The biaxial strain in the (0001) plane is sought at which CrBr3 (R-3) has a density of 4.641 g/cm³, within 0.005 g/cm³, using calculations with rev-vdW-DF2 in VASP. No settings other than -1.5, -1, -0.5 and 0 % were accessible to the calculations.

Starting at 0 %, the result is 4.609 g/cm³. It is known that stretching a crystal usually lowers its density. As the current value is too low, the next run uses -0.5 % and gives 4.644 g/cm³. With this value inside the tolerance, no further runs are needed. By interpolation between the runs, the setting for exactly 4.641 g/cm³ is about -0.457 %.